**Target transverse speed of sound: candidates from crystals of two elements**

We are looking for a crystal with a transverse speed of sound of 1.8 km/s, give or take 0.1 km/s, among 15 crystals of two elements. Each candidate is calculated in turn with RPBE, using SIESTA. Values of volume per atom already calculated for the candidates:

```
candidate    structure  volume per atom (Å³)
CdTe       zinc blende                38.534
ZnTe          wurtzite                30.569
ZrW               Cmmm                18.949
HfN           wurtzite                15.140
FeCo         CsCl type                11.902
HfN          rock salt                11.983
AlCo         CsCl type                11.858
HgTe          wurtzite                36.879
ScAg         CsCl type                20.910
MgTe       zinc blende                35.879
InAs              Pa-3                28.512
MgTe          wurtzite                35.869
AlRu         CsCl type                13.790
ZnTe       zinc blende                30.541
SnC        zinc blende                17.121
```

For crystals of two elements, earlier data show a lower transverse speed of sound mostly accompanying a larger volume per atom. That trend informs which candidate comes next. A first run on ZnTe (zinc blende) returns a transverse speed of sound of 2.1 km/s. That is too high, so a crystal with a larger volume per atom is next: MgTe (wurtzite), whose volume per atom is 35.869 Å³. It gives 1.8 km/s. That is the one. Two runs in all.